## Finding the pressure that gives CdS (P6_3mc) a target lattice parameter a

The task is to find the pressure at which CdS (P6_3mc) has a lattice parameter a of 4.1520 Å, to within 0.0050 Å. The calculations use PBE in the unnamed code. Only 0, 1.5, 3 and 4.5 GPa can be chosen as settings for a run.

The first run, at 0 GPa, gives 4.1922 Å.

The current value is too high, and since pressure usually shortens the lattice parameters, we choose 1.5 GPa for the next run. It yields 4.1554 Å.

This is close enough to 4.1520 Å, so the search is complete after two runs.